The question here is which biaxial strain in its plane sets the electron affinity of Bi5SbTe9 (single layer) to 4.379 eV, within 0.020 eV, and we answer it with PBEsol+D3(BJ) calculations in GPAW. A relaxation with PBEsol provides the crystal structures used here. The available settings are -1, -0.5, 0, +0.5 and +1 %, and no others.

We start at 0 % and obtain 4.210 eV.

Since the result is too low and one run does not fix the direction, a second run follows at +1 %. It gives 4.367 eV. This lies within the tolerance of the target, so the search ends.